We seek, among 12 films that contain aluminium, a crystal whose work function is 4.4 eV, to within 0.1 eV. Candidates are calculated one after another with PBEsol in GPAW 26.7.0. The mean nearest-neighbour distance of each candidate has been calculated before. The table that follows reports these results.

<table>
<tr><th>candidate</th><th>crystal structure</th><th>film</th><th>mean nearest-neighbour distance (Å)</th></tr>
<tr><td>Li9Al4(001)</td><td>C2/m</td><td>10.3 Å</td><td>2.70</td></tr>
<tr><td>Li2AlAg(110)</td><td>F-43m</td><td>6.6 Å</td><td>2.62</td></tr>
<tr><td>Al3Cu(010)</td><td>C2/m</td><td>6.9 Å</td><td>2.62</td></tr>
<tr><td>NbAl3(100)</td><td>I4/mmm</td><td>7.6 Å</td><td>2.69</td></tr>
<tr><td>TaAl2Pt(010)</td><td>Pmc2_1</td><td>11.3 Å</td><td>2.65</td></tr>
<tr><td>AlMoB(001)</td><td>Cmcm</td><td>7.7 Å</td><td>2.14</td></tr>
<tr><td>AlCd(10-10)</td><td>R-3m</td><td>4.3 Å</td><td>2.84</td></tr>
<tr><td>YVAl6(100)</td><td>I4mm</td><td>8.0 Å</td><td>2.69</td></tr>
<tr><td>BaSrAlGa3(11-20)</td><td>P3m1</td><td>8.8 Å</td><td>2.81</td></tr>
<tr><td>AlP(10-10)</td><td>NiAs type</td><td>12.4 Å</td><td>2.48</td></tr>
<tr><td>Al2CuSiN4(11-20)</td><td>P-6m2</td><td>7.9 Å</td><td>1.82</td></tr>
<tr><td>Al2CoAg(110)</td><td>P4mm</td><td>9.0 Å</td><td>2.47</td></tr>
</table>

Among films that contain aluminium, a larger mean nearest-neighbour distance has in earlier results mostly gone together with a smaller work function. The search draws on this tendency.

1. Starting with AlCd(10-10), we obtain 4.2 eV.
2. This is too low, so a crystal with a smaller mean nearest-neighbour distance comes next. It is BaSrAlGa3(11-20), with a mean nearest-neighbour distance of 2.81 Å, and it gives 3.3 eV.
3. For BaSrAlGa3(11-20), the value moved the wrong way. So the mean nearest-neighbour distance does not decide the matter alone. The search proceeds. Since the value is too low, the next candidate should have a smaller mean nearest-neighbour distance. For Al2CoAg(110) (2.47 Å), the result is 4.6 eV.
4. The straight line through the previous two results points to a mean nearest-neighbour distance of about 2.52 Å. The nearest candidate left is AlP(10-10), whose mean nearest-neighbour distance is 2.48 Å. The result is 5.7 eV.
5. With AlP(10-10), the search moves away from the target. The mean nearest-neighbour distance clearly does not account for everything. We proceed nonetheless. Since the value is too high, the next candidate should have a larger mean nearest-neighbour distance. For NbAl3(100) (2.69 Å), the result is 4.4 eV.

This value is close enough to the target of 4.4 eV. The search among the crystals ends here.